# Al4SbAs2P (Pm): band gap controlled by biaxial strain in the (010) plane

We sought the biaxial strain in the (010) plane at which the band gap of Al4SbAs2P (Pm) reaches 1.22 eV within 0.01 eV, using MS2 calculations in GPAW. These calculations were performed on structures relaxed earlier with PBEsol. Calculations are available only at the following settings: -2.25, -1.5, -0.75 and 0 %.

We began at 0 %, which yields 1.30 eV. Since the initial calculation was performed at the extreme setting and already exceeded the target, the search could continue in one direction only. The setting -0.75 % was examined next and yielded 1.28 eV. The last step went in the right direction but not far enough, so the next run was made further on, at -1.5 %. It gives 1.22 eV. This agrees with the target of 1.22 eV within the tolerance, and the search ends after three runs.